The task: find the biaxial strain in the (0001) plane at which Co6Pd (P-3m1) has a volume per atom of 11.29 Å³, give or take 0.02 Å³. Calculations with PBEsol, run in VASP 6.6.1, will answer it. You cannot pick any value you like here. Runs are possible at -1.5, -0.75, 0, +0.75 and +1.5 %, and at no other settings.

Starting at 0 %, the result is 11.06 Å³.

So far the value is too low. Since stretching a crystal usually gives it more volume, the next setting should lie on the side this points to, so we try +1.5 %. It gives 11.29 Å³. This result is close enough to the target of 11.29 Å³, and the search stops here after two runs.